### Finding the pressure that gives LaWN3 (Amm2) a chosen volume per atom

Using the unnamed code with PBEsol, we search for the pressure giving LaWN3 (Amm2) a volume per atom of 12.28 Å³, within 0.03 Å³. The available settings are -2, -1, 0, 0.3, 0.7, 1.5, 3, 5, 7.5 and 10 GPa, and runs are limited to these.

The first run, at 0 GPa, gives 12.70 Å³.

The value so far is too high. Since pressure lowers the volume per atom, the next run uses 0.7 GPa, which gives 12.65 Å³.

From a straight line through the two latest results, the target should lie near 5.88 GPa. The closest setting, 5 GPa, gives 12.37 Å³.

The linear estimate from the last two runs is about 6.38 GPa. At 7.5 GPa, the nearest setting available, the result is 12.23 Å³.

Among the available settings, none meets 12.28 Å³ within the tolerance. The two neighbours 5 GPa and 7.5 GPa enclose it, with 7.5 GPa closest at 12.23 Å³. Linear interpolation between their results gives about 6.61 GPa.